The aim is to find, among 16 silicon-doped crystals, one with a substitution energy of -1.50 eV to within 0.20 eV. Candidates are calculated one after another using PET-OMAD-S in UPET 0.3.1. Values of the change in volume per atom, taken from earlier calculations, are shown for every candidate in the table.

```
candidate     crystal structure                      defect  change in volume (%)
Ti4AlGeC2                 P-6m2  Si-doped, cell of 32 atoms                 -0.42
Sc5InN6                    C2/m  Si-doped, cell of 24 atoms                  6.27
Al3GaInAs5                  R3m  Si-doped, cell of 40 atoms                 -0.33
Al5Mo                    P6_322  Si-doped, cell of 36 atoms                 -0.46
Ta2GaC                 P6_3/mmc  Si-doped, cell of 32 atoms                  3.22
KCu4As2                    R-3m  Si-doped, cell of 28 atoms                 -0.31
RuAs2                      Pnnm  Si-doped, cell of 24 atoms                 -0.59
PdPtGe                       Pm  Si-doped, cell of 27 atoms                 -0.44
AlB4PN4                     R3m  Si-doped, cell of 40 atoms                  2.52
Sc4Al2GaInN8               P2/m  Si-doped, cell of 32 atoms                  0.88
HfTiGa4                   I-4m2  Si-doped, cell of 24 atoms                 -0.54
Al3Cu2                    P-3m1  Si-doped, cell of 30 atoms                 -0.11
Pt                          fcc  Si-doped, cell of 27 atoms                 -0.64
GaSb                   wurtzite  Si-doped, cell of 36 atoms                 -0.19
In8As5N3                  I-4m2  Si-doped, cell of 32 atoms                 -0.35
Ga2InBi2Sb                 P3m1  Si-doped, cell of 24 atoms                  0.12
```

Guided by earlier results for silicon-doped crystals, in which a larger change in volume per atom mostly came with a higher substitution energy, the search picks its candidates accordingly. For the first candidate, Si-doped HfTiGa4, the substitution energy comes out as 0.04 eV. Too high a result leads to Si-doped Pt, a candidate with a smaller change in volume per atom (-0.64 %). The calculation gives -1.49 eV. With this value inside the tolerance, the search is complete after two runs.